Searching among crystals that contain gallium for a chosen effective hole mass

The target is an effective hole mass of 0.203 mₑ, with a tolerance of 0.020 mₑ, and the candidates are 12 crystals that contain gallium. Their effective hole mass is calculated one by one with r2SCAN+D3(BJ) in the unnamed code.

The following table collects the band gap of every candidate, taken from earlier calculations.

```
candidate     structure  band gap (eV)
Al2GaB3N6         P-6m2           1.25
ScGaAu2Se4        P-3m1           0.40
Ga2TeSe          P6_3mc           0.92
Ga4GeSb2Te        I-42m           0.58
Ga2Se3S2             Cm           1.31
Ga4Te3Se          P-6m2           0.36
GaInTeSe          P-6m2           0.73
AlGa2In3Sb6          Cm           0.40
AlGa2In3Sb6          C2           0.42
AlGa2In3As6          C2           0.70
GaIn3Se3S          P3m1           0.96
ZnGa2CdCu2S6         P1           0.88
```

For crystals that contain gallium, it is known from earlier results that the band gap and the effective hole mass mostly rise together: those with a larger band gap tend to have a larger effective hole mass. This served as a guide in choosing. As a starting point, Ga4GeSb2Te is calculated, giving an effective hole mass of 0.085 mₑ. With the result too low, ZnGa2CdCu2S6 is chosen next for its larger band gap of 0.88 eV. It gives 0.493 mₑ. The last two results define a straight line that reaches the target at a band gap of about 0.67 eV. Of the candidates not yet calculated, AlGa2In3As6 (0.70 eV) is closest, and its result is 0.112 mₑ. By a linear estimate from the last two runs, the target lies at a band gap of about 0.74 eV. The calculation for the nearest remaining candidate, GaInTeSe with 0.73 eV, gives 0.211 mₑ. Since this lies within the tolerance, the crystal in question is the one sought, and the search stops after four runs.